Target density for SiGe2Pb (P-4m2): search over biaxial strain in the (001) plane

For SiGe2Pb (P-4m2), the biaxial strain in the (001) plane giving a density of 6.14 g/cm³ within 0.01 g/cm³ is located by calculations with PBEsol in GPAW. Runs can be performed at -1, -0.5, 0, +0.5 and +1 %, and at no other setting.

A first calculation at -1 % gives 6.17 g/cm³. It is known that stretching a crystal usually lowers its density. As the value was too high, the search moved to -0.5 %, and the result was 6.14 g/cm³. This is within the tolerance, and the search was stopped after two runs.